Among 9 crystals of space group Imm2 that contain nitrogen, we look for a lattice parameter a of 2.622 Å, within 0.040 Å. Calculations with r2SCAN+D3(BJ) in the unnamed plane-wave code handle one candidate at a time.

The mean atomic mass of each candidate is known in advance, as the table shows:

\begin{tabular}{lr}
\hline
candidate & mean atomic mass (u) \\
\hline
AlB3N4 & 14.43 \\
ScB3N4 & 16.68 \\
AlBN2 & 16.45 \\
Ga5AsP3N & 53.05 \\
AgNO2 & 38.47 \\
Al5AsP3N & 31.68 \\
InB3N4 & 25.41 \\
In5AsP3N & 75.60 \\
YSc2Ga2N5 & 38.83 \\
\hline
\end{tabular}

In earlier results for crystals of space group Imm2 that contain nitrogen, those with a higher mean atomic mass mostly had a larger lattice parameter a. This rule shapes which candidate comes next. We start with YSc2Ga2N5. The calculation gives 3.145 Å. The result is too high. The next pick is ScB3N4, with a lower mean atomic mass of 16.68 u. It returns 2.647 Å. This crystal is the one the search was looking for.